Using PET-MAD-S 1.6 in UPET 0.3.1, the mean nearest-neighbour distance is calculated candidate by candidate until one of the 13 crystals of space group I-4m2 comes within 0.030 Å of 2.577 Å.

Known values of mean atomic mass for all candidates are listed here.

| candidate | mean atomic mass (u) |
|---|---|
| ZnCd2Se3 | 87.9 |
| Mg2Hg3Te5 | 128.8 |
| Li2MgZrO4 | 24.2 |
| Si2Sn | 58.3 |
| Si12Ge3C | 35.4 |
| AlB2P3 | 23.6 |
| MgCd2S3 | 57.6 |
| Ga3Sb2P | 80.6 |
| Si12GeC3 | 27.9 |
| GeSb2Te2S2 | 90.8 |
| ScGeBiTe4 | 119.6 |
| Zr4CN2 | 57.8 |
| Ti4CS | 39.3 |

Among crystals of space group I-4m2, a higher mean atomic mass has mostly gone with a larger mean nearest-neighbour distance in earlier results, and the search uses this as a guide.

The search begins with Ti4CS, which gives 2.145 Å. Since the value is below the target, a candidate with a higher mean atomic mass is chosen: ZnCd2Se3, at 87.9 u. Its result is 2.562 Å. This crystal is the one that was looked for, found after two runs.